**Finding the pressure at which SrZrTi2O6 (P4/mmm) reaches the wanted change in volume per atom**

We look for the pressure at which SrZrTi2O6 (P4/mmm) has a change in volume per atom of -2.11 %, within 0.30 %. All runs use PBE in VASP 6.6.1. At present, runs can be done only at 4, 8, 12 and 16 GPa.

Run 1 at 8 GPa gives -4.06 %. This is too low, and one run does not show which way to go, so a second run follows at 16 GPa. It gives -7.35 %. By a straight line through the last two points, the target lies near 3.3 GPa. At 4 GPa, the closest available, the result is -2.15 %. The target, -2.11 %, is met within tolerance. Search complete.